To find which of 13 crystals that contain gold has a mean nearest-neighbour distance of 2.24 Å within 0.03 Å, calculations with PBEsol in VASP 6.6.1 were carried out candidate by candidate. The mean atomic mass of each candidate is already known and is listed below.

| candidate | mean atomic mass (u) |
|---|---|
| Rb3Au3Sb2 (R-3m) | 136.4 |
| AuIr (WC type) | 194.6 |
| AlAuF4 (Cmmm) | 50.0 |
| In2AuSn2 (Aea2) | 132.8 |
| Ag6Au5Sb3 (P3m1) | 142.7 |
| Au3Sb (Pmm2) | 178.2 |
| Ag2Au3Pd2Si3 (P2/m) | 110.4 |
| In2Au3Sb (C2/m) | 157.1 |
| LiAu (NiAs type) | 102.0 |
| ScAuSn2O6 (Pmm2) | 57.5 |
| InAu3Pd4 (P-3m1) | 141.4 |
| Cs2AuO4 (I4/mmm) | 75.3 |
| ScAuS2 (R-3m) | 76.5 |

The selection was guided by earlier results for crystals that contain gold, in which a higher mean atomic mass is mostly accompanied by a larger mean nearest-neighbour distance. The search was begun with AuIr, for which 2.76 Å was obtained. The target having been exceeded, In2AuSn2 was chosen for its lower mean atomic mass of 132.8 u. Its calculation gave 2.83 Å. The result for In2AuSn2 moved away from the target, contrary to the rule of thumb, so the mean atomic mass does not alone determine the outcome. The search was continued. As the value exceeded the target, ScAuSn2O6, whose mean atomic mass is lower at 57.5 u, was calculated next and gave 2.03 Å. The two most recent results, joined by a straight line, point to a mean atomic mass of roughly 77.3 u. ScAuS2, with 76.5 u, is the nearest remaining candidate, and its calculation gave 2.34 Å. According to a linear estimate, a mean atomic mass of about 70.4 u is required. The nearest candidate left is Cs2AuO4, at 75.3 u, which gave 2.26 Å. The result matches the target of 2.24 Å, and the search among the crystals was ended.